### AlBN2 (Cm): setting the electron affinity by thickness of a film with (010) faces

Goal: find the thickness of a film with (010) faces at which AlBN2 (Cm) has an electron affinity of 2.968 eV within 0.040 eV, using PBE calculations in VASP. Sampling is restricted to 4.1, 5.4, 6.8 and 8.2 Å, with nothing in between.

A first calculation at 8.2 Å returns 2.735 eV. Too low: that was the outcome of the first run, made at the end of the available range. With the search now confined to one side, 6.8 Å is tried next and gives 2.750 eV. Still short of the target, so the search continues to 4.1 Å: 3.572 eV. Bracketed by 4.1 Å and 6.8 Å, the target calls for a run at 5.4 Å, which gives 2.965 eV. The target of 2.968 eV is met within the tolerance, and the search is complete after four runs.